**Finding the strain along [11-20] under uniaxial stress at which LiNbO3 (R3c) reaches a target minimum direct gap**

For LiNbO3 (R3c), which strain along [11-20] under uniaxial stress brings the minimum direct gap to 3.412 eV? We accept a result within 0.006 eV. Calculations are done with PBEsol, using Quantum ESPRESSO. The setting is limited to a fixed set. It can take -3, -2, -1 and 0 %, and nothing in between.

Starting at 0 % gives 3.525 eV. The first run used the setting at one end of the range, and its value came out too high. Only settings on one side remain, so −2 % is next. It gives 3.446 eV.

From the last two runs, a linear estimate gives about −2.9 %. The closest setting we can use is −3 %. This gives 3.410 eV. This meets the target of 3.412 eV. The search took three runs.